# Y2O3 (Pbcn): adjusting share of O replaced by S to reach a required volume per atom

Problem: determine the share of O replaced by S that gives Y2O3 (Pbcn) a volume per atom of 21.834 Å³ ± 0.500 Å³. Method: PBEsol, as run in the unnamed plane-wave code. Calculations are available only at the following settings: 0, 16.7, 50, 83.3 and 100 %.

At 50 %, the starting point, the result is 20.304 Å³.

The result falls short of the target, but from one run alone the direction of change is unknown. A second run at 83.3 % gives 21.657 Å³.

This meets the target of 21.834 Å³ within the tolerance. The search is complete.